# Matching a required minimum direct gap within crystals that contain sulfur

Which of 12 crystals that contain sulfur has a minimum direct gap of 0.247 eV, within 0.060 eV? The minimum direct gap is calculated with LDA in CP2K 2026.2 for one candidate at a time. All calculations start from structures relaxed beforehand with PBEsol.

The mean atomic mass of each candidate is already known and is listed below.

| candidate | mean atomic mass (u) |
|---|---|
| Zn4SeS3 (Cm) | 55 |
| Al2CS (R3m) | 25 |
| Zn6Te2SeS3 (P3m1) | 69 |
| Cu6Hg3As4S12 (R3) | 67 |
| Na3AsS4 (I-43m) | 34 |
| Mg2GeS2O2 (Cm) | 31 |
| MgZnPbS3 (P3m1) | 66 |
| Zn2SeS (R3m) | 60 |
| Zn5PbS6 (P3m1) | 61 |
| Zn5SeS4 (R3m) | 53 |
| MgS (P6_3mc) | 28 |
| CaZrS3 (Pnma) | 45 |

For crystals that contain sulfur, earlier results indicate that the mean atomic mass and the minimum direct gap mostly move in opposite directions: a higher mean atomic mass tends to accompany a smaller value of minimum direct gap. The choice of candidates follows this.

For Zn5SeS4, the first candidate, the calculation gives 1.425 eV.

Because the result is too high, Zn6Te2SeS3 is calculated next. Its mean atomic mass of 69 u is higher, and it yields 0.221 eV.

With this result the search for a crystal matching 0.247 eV is complete.